Using RPBE in VASP, we calculated the volume per atom of one candidate at a time, looking among 12 crystals that contain scandium for a value of 12.840 Å³ within 0.100 Å³.

We already had the mean atomic mass for all candidates, as shown in the table.

```
candidate	mean atomic mass (u)
ScInN2 (Pmmn)	46.95
YScAl2O6 (I-42m)	28.38
ScAl2GaO6 (I-42m)	26.46
ScInN2 (P4/mmm)	46.95
ScGaN2 (R-3m)	35.67
ScTiN2 (Pmmn)	30.21
YScAl2N4 (R3m)	30.48
ScAlN2 (P4/nmm)	24.99
ScZnAlC2 (P-4m2)	32.27
Sc5InN6 (P2/m)	35.30
ScAl3N4 (Pm-3m)	22.74
LuScN2 (P4/mmm)	61.98
```

Among crystals that contain scandium, earlier results showed that the volume per atom was mostly larger where the mean atomic mass was higher. The search followed this trend. Starting with ScAlN2, we found a volume per atom of 10.368 Å³. Since the value was below the target, the search moved to a higher mean atomic mass with ScInN2 (Pmmn), at 46.95 u, which gave 12.583 Å³. The value lay below the target, so the search moved to a higher mean atomic mass. For LuScN2, with 61.98 u, the calculation gave 12.808 Å³. The search was finished after three runs: the value for LuScN2 came to 12.808 Å³.